Exercise: screening crystals of space group P6_3mc for a target band gap

There are 9 candidates, all of them crystals of space group P6_3mc. We want one with a band gap of 1.86 eV, accurate to 0.20 eV. The calculations use r2SCAN, run in the unnamed plane-wave code.

For all candidates, the mean atomic mass is known in advance. The values are as follows.

```
candidate  mean atomic mass (u)
PbI2                        154
NaFeN                        31
CdSe                         96
AlN                          20
BN                           12
GaN                          42
LiF                          13
LiBH4                         4
CdBr2                        91
```

Among crystals of space group P6_3mc, a higher mean atomic mass mostly goes with a smaller band gap. This is known from earlier results. It helps us choose the next candidate. First we take AlN. Its band gap is 4.67 eV. Too high. Next comes CdSe, with a higher mean atomic mass of 96 u. It yields 1.07 eV. A linear estimate from the last two results suggests a mean atomic mass of about 79 u. Among those left, CdBr2 is nearest, at 91 u. Its result is 3.52 eV. The results so far, together with the rule that guided the search, place the wanted crystal at a mean atomic mass between 91 u and 96 u. None of the untried candidates has a mean atomic mass in that range. The closest result was that of CdSe, at 1.07 eV. The search therefore ends here without a match.